This section identifies which of 11 crystals of space group P4/mmm that contain oxygen has a shear modulus of 58 GPa, within 2 GPa. The shear modulus is calculated for one candidate at a time with MACE-MPA-0 in MACE. Earlier calculations give the formation energy of each candidate, as listed in the following table.

| candidate | formation energy (eV/atom) |
|---|---|
| ZrTaPb2O6 | -2.39 |
| KSrNb2O6 | -2.79 |
| Ba4Sn5PbO15 | -2.16 |
| La2AlGaO6 | -3.12 |
| Sr2TiIrO6 | -2.52 |
| LiSn2BiO6 | -1.53 |
| Sr2Hf3PbO9 | -3.25 |
| Sr2NbBiO6 | -2.41 |
| InPbO2 | -1.00 |
| Sr3Hf2NbO9 | -3.32 |
| Ba2TaSbO6 | -2.62 |

For crystals of space group P4/mmm that contain oxygen, previous results show a lower shear modulus in most cases where the formation energy is higher. This relation directs the search.

Calculated first, Sr2Hf3PbO9 has a shear modulus of 93 GPa.

A result above the target calls for a crystal with a higher formation energy. The next candidate, ZrTaPb2O6 (-2.39 eV/atom), gives 57 GPa.

With its result inside the tolerance, this crystal is the one sought, and no further candidates are examined.